At which strain along [111] under uniaxial stress does GaP (zinc blende) reach a mean nearest-neighbour distance of 2.329 Å, within 0.001 Å? We determine this by PBEsol calculations with VASP 6.6.1. In this protocol, the allowed settings are fixed to -2, -1, 0, +1 and +2 %. Intermediate settings cannot be run.

The first run, at 0 %, gives 2.354 Å.

Known from physics: stretching a crystal usually moves its atoms apart. With the current value too high, the search moves to -2 % and obtains 2.329 Å. The result is within the tolerance, which completes the search. In total we made two runs.